Finding a crystal with a given longitudinal speed of sound among crystals that contain nitrogen

The question was which of 11 crystals that contain nitrogen has a longitudinal speed of sound of 5.591 km/s, within 0.100 km/s. The longitudinal speed of sound was calculated with PET-OMat-S+D3(BJ) in UPET 0.3.1, for one candidate at a time. Known values of the mean atomic mass for all candidates are listed below.

\begin{tabular}{lrr}
\hline
candidate & structure & mean atomic mass (u) \\
\hline
Si3Ge3N8 & R-3m & 29.59 \\
Sc6Ga2InN9 & P-31m & 36.11 \\
Hf5GeN8 & R-3m & 76.94 \\
ScAlGaN3 & Imm2 & 30.61 \\
GaInN2 & P3m1 & 53.14 \\
YScAlInN4 & P2/m & 41.46 \\
AlGaPN & P3m1 & 35.42 \\
Al3GaIn2N6 & Cm & 38.70 \\
Y3Al3InSbN8 & Pm & 43.52 \\
ScAl2Ga2InN6 & Cm & 36.44 \\
Ga2InN3 & P3m1 & 49.38 \\
\hline
\end{tabular}

The candidates were chosen with the help of earlier results for crystals that contain nitrogen, in which a higher mean atomic mass mostly goes together with a lower longitudinal speed of sound.

The first candidate taken was Sc6Ga2InN9, and its longitudinal speed of sound came out as 8.056 km/s.

Too high a result was obtained, and the next candidate, GaInN2, was picked for its higher mean atomic mass of 53.14 u. Its result is 6.153 km/s.

The result exceeded the target, and Hf5GeN8, whose mean atomic mass was 76.94 u, was chosen for its higher mean atomic mass. It gave 5.545 km/s.

With this value the target of 5.591 km/s is reached within the tolerance, and this crystal was taken as the answer after three runs.